Search among crystals of space group Cmmm for a target volume per atom

The volume per atom is calculated with r2SCAN in VASP for one candidate at a time, until one of 11 crystals of space group Cmmm gives 11.5 Å³ within 0.3 Å³.

The candidates are listed with their known mean atomic mass.

| candidate | mean atomic mass (u) |
|---|---|
| Si2GeSnO8 | 31.29 |
| ScWO4 | 48.80 |
| TiGeO4 | 30.75 |
| ZrHf2Pb3O9 | 80.92 |
| BaCd3O4 | 67.32 |
| MoSiGe | 65.55 |
| AlInCo4B4 | 42.08 |
| Ba3ZrNb2O9 | 55.53 |
| In3Au2Pd | 140.80 |
| Zr2TiPb3O9 | 66.39 |
| HfTiC | 79.46 |

Among crystals of space group Cmmm, a higher mean atomic mass has mostly been found together with a larger volume per atom in earlier calculations, and the search is guided accordingly. A volume per atom of 18.0 Å³ is obtained for BaCd3O4, the first candidate. This is too high, so a crystal with a lower mean atomic mass is taken next: TiGeO4, with 30.75 u. It gives 10.0 Å³. From a straight line through the two latest results, a mean atomic mass of about 37.61 u is expected. Of the remaining crystals, AlInCo4B4 (42.08 u) is nearest, giving 9.6 Å³. The result for AlInCo4B4 moved away from the target, against the rule of thumb, so the mean atomic mass is not all that counts. The search is continued. Since the value is too low, Ba3ZrNb2O9 is calculated next for its higher mean atomic mass of 55.53 u. The result is 14.1 Å³. A linear estimate from the last two results places the target near a mean atomic mass of 47.76 u. The closest remaining candidate, ScWO4 at 48.80 u, yields 11.7 Å³. With five runs made in total, this crystal is identified as the one sought.